The strain along the line at right angles to a shortest lattice vector under uniaxial stress at which BiSbTe2Se (single layer) reaches a given minimum direct gap

Using PW91 in GPAW, we look for the strain along the line at right angles to a shortest lattice vector under uniaxial stress that gives BiSbTe2Se (single layer) a minimum direct gap of 1.01 eV, within 0.02 eV. The crystal structures had been relaxed beforehand with another method, r2SCAN. We are restricted to the settings 0, +1.5, +3 and +4.5 %, since these are the only ones for which calculations can be run.

The search starts at 0 %, where the calculation gives 1.04 eV.

The first run used a setting at one end of the available range, and its value came out too high. Only the settings on one side of it therefore remain, and the next is +1.5 %, which gives 0.96 eV.

The available settings do not allow the target of 1.01 eV to be met within the tolerance. The two neighbouring settings 0 % and +1.5 % bracket it, and 0 % comes nearer, with 1.04 eV. A straight line between their results meets the target at about +0.6 %.